The pressure is varied until the lattice parameter c of Nb2Mo2CN3 (P3m1) comes to 11.4499 Å, within 0.0030 Å. The runs use PET-OMAD-S in UPET 0.3.1. The search is limited to the settings 0, 1.5, 3, 4.5 and 6 GPa, since runs are possible there and nowhere else.

At 3 GPa, the first value is 11.4212 Å. The current result is too low, and pressure usually shortens the lattice parameters. The search therefore continues with 0 GPa, which gives 11.4490 Å. That meets the target within the tolerance, so the search finishes with two runs.